### Selecting a crystal with a target linear thermal expansion coefficient at 300 K from crystals that contain antimony

Which of 9 crystals that contain antimony reaches a linear thermal expansion coefficient at 300 K of 5.20 ×10⁻⁶/K, within 0.50 ×10⁻⁶/K? To answer this, the linear thermal expansion coefficient at 300 K is calculated with PET-OMAD-S in UPET, one candidate after another. For each of the candidates, the formation energy is known from previous calculations, as summarised in the table that follows.

```
candidate  structure  formation energy (eV/atom)
Al3SbAsP          Cm                      -0.335
GaBSb2         P-4m2                       0.245
AlIn2Sb2P      I-4m2                      -0.108
PdSbS          P2_13                      -0.456
Ca2Sb         I4/mmm                      -0.918
Al2SbP          R-3m                      -0.171
GaSb            R-3m                      -0.053
Y3ScSb4        Pm-3m                      -1.133
InSb        wurtzite                      -0.072
```

Among crystals that contain antimony, a higher formation energy has mostly gone together with a smaller linear thermal expansion coefficient at 300 K in earlier results, which provides a guide for the search.

For the first candidate, PdSbS, the result is 9.88 ×10⁻⁶/K.

Because the value exceeds the target, AlIn2Sb2P is tried next, since its formation energy of -0.108 eV/atom is higher. It returns 5.18 ×10⁻⁶/K.

With this result, the crystal in question is identified as the one that was sought, after two runs in total.